At which strain along [110] under uniaxial stress does the uniaxial stress of NaLaHfSnO6 (I-4) come to 2.141 GPa, within 0.400 GPa? We answer this with PBEsol calculations in VASP. Calculations can be run at -1.6, -0.8, +0.8 and +1.6 % and at no other settings.

We start at -1.6 % and obtain -4.044 GPa. The value so far is too low. Since more stretching needs more tensile stress, the next run used +0.8 %, which gave 1.877 GPa. That lies within tolerance of the target of 2.141 GPa. The search ends after two runs.